**How to tune the volume per atom of GaBPN (P3m1) through the biaxial strain in the (0001) plane**

We look for the biaxial strain in the (0001) plane at which GaBPN (P3m1) has a volume per atom of 11.958 Å³. A result within 0.040 Å³ of this counts as a match. All runs use PBEsol in VASP. It helps to know from the start that runs are possible only at 0, +1.2, +2.4 and +3.6 % and at no setting in between.

The first run, at +3.6 %, gives 12.465 Å³.
Let us use what we know from physics. The current value is too high, and stretching a crystal usually gives it more volume. That points us toward +2.4 %, and the calculation gives 12.208 Å³.
The last two runs define a straight line, and that line reaches the target near +1.2 %. The closest setting on offer is +1.2 %. It gives 11.955 Å³.
This is within the tolerance, so we stop. In total the search needed three runs.